Calculations with HSE12s in the unnamed plane-wave code are made for one candidate at a time, to find which of 8 crystals that contain aluminium has an elastic constant C11 of 294.36 GPa within 5.00 GPa.

The candidates are listed below together with their mean nearest-neighbour distance, taken from earlier calculations.

```
candidate            mean nearest-neighbour distance (Å)
Al2NiRh (Heusler)                                   2.53
AlGaAg2O4 (R-3m)                                    1.99
Al2NiPt (Heusler)                                   2.57
Al3NiAg2 (P4/mmm)                                   2.65
Al2NiCu (Heusler)                                   2.52
AlGaAu2O4 (R-3m)                                    1.98
Al4Co2RhRu (I4/mmm)                                 2.49
AlGaCu2O4 (R-3m)                                    1.87
```

The choice is guided by earlier results for crystals that contain aluminium, in which those with a larger mean nearest-neighbour distance mostly have a lower elastic constant C11.

1. The first candidate is AlGaAu2O4, for which an elastic constant C11 of 304.50 GPa is obtained.
2. This is too high, so a crystal with a larger mean nearest-neighbour distance is taken next: AlGaAg2O4, with 1.99 Å. It gives 291.86 GPa.

The crystal sought is thus found after two runs.